Finding the strain along [1-100] under uniaxial stress at which HfS2 (CdI2 type) reaches a given volume per atom

The target is a volume per atom of 21.731 Å³ for HfS2 (CdI2 type), within 0.020 Å³, and the setting to find is the strain along [1-100] under uniaxial stress. The runs used MACE-MPA-0+D3(BJ) in MACE 0.3.16. Settings other than 0, +1, +2 and +3 % cannot be run.

Run one, at +2 %: 21.848 Å³. The value so far is too high. Since stretching a crystal usually gives it more volume, the next run was +1 %, which gave 21.719 Å³. That is close enough to 21.731 Å³, so no further runs are needed. Exactly 21.731 Å³ would correspond to about +1.09 %, by interpolation between the runs.